We seek the pressure at which B2PN (C2/m) has a volume per atom of 11.518 Å³, within 0.030 Å³. The calculations use LDA in CP2K 2026.2. We can run the calculation at 0, 0.5, 1 and 1.5 GPa, and at no other setting.

A run at 0 GPa comes first. It returns 11.904 Å³. The value so far is too high. We know that pressure lowers the volume per atom. The next setting is therefore 1 GPa. It gives 11.536 Å³. This matches the target of 11.518 Å³ within the tolerance. The search ends after two runs.